Calculations with PBE+D3(BJ) in VASP 6.6.1 were used to find at which pressure the mean nearest-neighbour distance of TiReSeS3 (P3m1) came to 2.4186 Å, within 0.0010 Å. Runs were possible only at 0, 1.5, 3 and 6 GPa.

The starting point was 0 GPa, where the value came out as 2.4221 Å. The value so far was too high. Since pressure usually brings the atoms closer together, the next run used 1.5 GPa, which gave 2.4153 Å. The search ended without a match. Settings 0 GPa and 1.5 GPa are neighbours, and their results bracketed 2.4186 Å, yet both fell outside the tolerance. 1.5 GPa came closest at 2.4153 Å, and linear interpolation placed the target near 0.8 GPa.